### Picking from crystals of three elements the crystal closest to a target effective hole mass

We look among 16 crystals of three elements for one whose effective hole mass is 1.181 mₑ, to within 0.070 mₑ. Each candidate is calculated separately with PBE in SIESTA. Here is the band gap of each candidate, known from earlier calculations:

```
candidate              band gap (eV)
Y2CdS4 (I-42d)                   1.7
ZnGeN2 (R-3m)                    0.6
B6P5N (P31m)                     1.0
Li3Cu2Cl5 (C2/m)                 1.8
NaCu3O2 (R-3m)                   1.2
Zn6TeS5 (Cm)                     1.0
Sc2SO2 (I4/mmm)                  1.7
Sc5GaN6 (P-6m2)                  1.0
SnSiO4 (P-3m1)                   1.4
Ti3Si3N8 (P-6)                   1.9
KTlBr2 (P-3m1)                   3.3
NbGaO4 (Cmmm)                    1.5
Ag2SiO3 (Cmcm)                   0.9
ZrPtSn (half-Heusler)            1.0
Si5GeC6 (P3m1)                   1.7
Li3PO4 (I4/mmm)                  2.1
```

In earlier results for crystals of three elements, band gap and effective hole mass mostly rise together: a larger band gap, a larger effective hole mass. That tells us where to look. We start with Li3PO4, which gives 1.624 mₑ. The result is above the target, so we move to a smaller band gap. Li3Cu2Cl5 has 1.8 eV and gives 3.490 mₑ. That is further off, although the band gap of Li3Cu2Cl5 pointed the other way. So the band gap is only a guide. The search continues. Since that is too high, we pick a crystal with a smaller band gap, namely Ag2SiO3 at 0.9 eV. It gives 1.195 mₑ. This is the crystal that was sought, with a value matching 1.181 mₑ.